## Identifying a crystal with a chosen formation energy among crystals that contain tantalum

Using r2SCAN in GPAW, we calculate the formation energy of 13 crystals that contain tantalum in sequence until one reaches −0.5520 eV/atom within 0.1000 eV/atom. The table lists each candidate with its known mean atomic mass.

| candidate | mean atomic mass (u) |
|---|---|
| TaAlRhRu (P4mm) | 103.0 |
| Ta3WC4 (Pmmm) | 96.8 |
| ZrTaW2Si8 (C222) | 72.0 |
| Ta2Nb4Se15 (Cm) | 91.3 |
| Ta2NbGe6 (C222) | 99.0 |
| Y2TaNbO8 (C2) | 48.3 |
| Ti2TaSiC4 (P3m1) | 44.1 |
| TaIrO4 (Pmmm) | 72.9 |
| Ta3Nb5N8 (P3m1) | 70.0 |
| TiTaNb2O8 (Pmmm) | 45.2 |
| Ta3WSi2Ge2 (Pm) | 116.0 |
| TiTaCuRu (P4mm) | 98.4 |
| TaPt2W5 (P-4m2) | 186.3 |

Prior data on crystals that contain tantalum link a higher mean atomic mass with a higher formation energy in most cases. This relation directs the search.

Starting with Ta2NbGe6, we obtain a formation energy of −0.2565 eV/atom. Too high: the next candidate needs a lower mean atomic mass. Ta2Nb4Se15, at 91.3 u, yields −0.6202 eV/atom. No further candidates need to be examined, since this crystal meets the tolerance.